Finding the strain along [0001] under uniaxial stress at which Cu (hcp) reaches a target volume per atom

At what strain along [0001] under uniaxial stress does Cu (hcp) reach a volume per atom of 12.021 Å³, within 0.010 Å³? Calculations with PBE in Quantum ESPRESSO 7.5 can answer that, as follows. The set of settings is fixed at -1.6, -0.8, 0, +0.8 and +1.6 %, and runs outside that set are not possible.

The first calculation is at -0.8 % and yields 11.860 Å³. So far the result is too low, and because stretching a crystal usually gives it more volume, the search moves to +0.8 %. That run gives 11.968 Å³.

A linear estimate based on the last two runs suggests +1.59 %. The closest setting is +1.6 %, and the calculation there gives 12.025 Å³. That falls within the tolerance around the target, which ends the search.

Here are all the runs described above, in the order they were made:

```
strain (%),volume per atom (Å³)
-0.8,11.860
0.8,11.968
1.6,12.025
```